Sought is the strain along [010] under uniaxial stress that brings the volume per atom of Ti2TaVSi4 (Pmmm) to 14.26 Å³, to within 0.01 Å³, as calculated with r2SCAN in VASP. At settings other than -1.5, -0.75, 0, +0.75 and +1.5 %, no runs are possible.

To begin, 0 % is tried, giving 14.37 Å³.

Here the value is too high. It is known that stretching a crystal usually gives it more volume, so -0.75 % is chosen next. The run gives 14.31 Å³.

By a linear estimate from the last two runs, the target lies near -1.38 %. The closest setting available, -1.5 %, gives 14.25 Å³.

That result is close enough to the target of 14.26 Å³, and the search stops after three runs.